**Screening crystals that contain antimony for a specified volume per atom**

Find, among 12 crystals that contain antimony, one with a volume per atom of 21.7 Å³ within 0.7 Å³. Each candidate is calculated in turn with MACE-MPA-0 in MACE.

For each candidate, the mean atomic mass is given:

| candidate | structure | mean atomic mass (u) |
|---|---|---|
| PtSb2 | Pa-3 | 146.2 |
| Sr2NbSbTe6 | P-3m1 | 115.6 |
| Au2Sb | P4/nmm | 171.9 |
| Mn3Fe3SbP2 | P-6 | 57.3 |
| Cu6Ag6Sn3Sb | Pmm2 | 94.1 |
| PbSb2S3O3 | Cm | 66.1 |
| In2Ni3Sb | P6/mmm | 87.9 |
| ScTaSbP | P-6m2 | 94.7 |
| Sr4BiSb | Fmm2 | 113.5 |
| ScNbAl2Sb2 | Amm2 | 72.6 |
| GaIn4Sb4As | Cm | 109.1 |
| Y2Ni2BiSb | R3m | 104.3 |

Earlier results for crystals that contain antimony show that a higher mean atomic mass mostly goes with a larger volume per atom. This guides the choice.

Calculating ScTaSbP first yields a volume per atom of 19.7 Å³. Since the value is too low, Y2Ni2BiSb follows, its mean atomic mass being higher at 104.3 u. It yields 22.3 Å³. This is the one looked for. It agrees with 21.7 Å³ within the tolerance.